To establish the pressure at which the volume per atom of SiPbN2F2 (Cmmm) equaled 11.23 Å³ to within 0.03 Å³, a series of PBEsol calculations was run in GPAW. Only the settings 0, 2.5, 5 and 7.5 GPa were available for the calculations.

We started at 2.5 GPa and obtained 11.50 Å³.
The result was too high, so the next setting was taken on the side indicated by the relation that pressure lowers the volume per atom. 5 GPa was then calculated, giving 11.33 Å³.
A straight line through the last two runs reached the target at about 6.5 GPa. The nearest available setting, 7.5 GPa, gave 11.17 Å³.
Although the target of 11.23 Å³ lay between the results for the neighbouring settings 5 GPa and 7.5 GPa, neither was within the tolerance, and the search therefore found no suitable setting. The best result was 11.17 Å³, for 7.5 GPa. Interpolating linearly between the two gave an estimate of about 6.6 GPa.